# Tuning the density of H5C9SClO (P-1) through the pressure

The aim of this part of the work was to locate the pressure for which the density of H5C9SClO (P-1) equals 1.898 g/cm³ within a tolerance of 0.020 g/cm³. The calculations were carried out with HSE06+D3 in VASP. Since runs are possible only at 0, 1, 2, 3 and 4 GPa, the answer is restricted to these values.

The first calculation, at 0 GPa, gives 1.669 g/cm³.

It is known that pressure raises the density. As the current result was too low, this pointed to 1 GPa as the next setting, and the run there gave 1.798 g/cm³.

From a linear estimate through the previous two runs, the target should lie at about 1.8 GPa. The closest setting that can be used is 2 GPa, and it gives 1.887 g/cm³.

The result is thus within the tolerance, and the search concluded after three runs in total.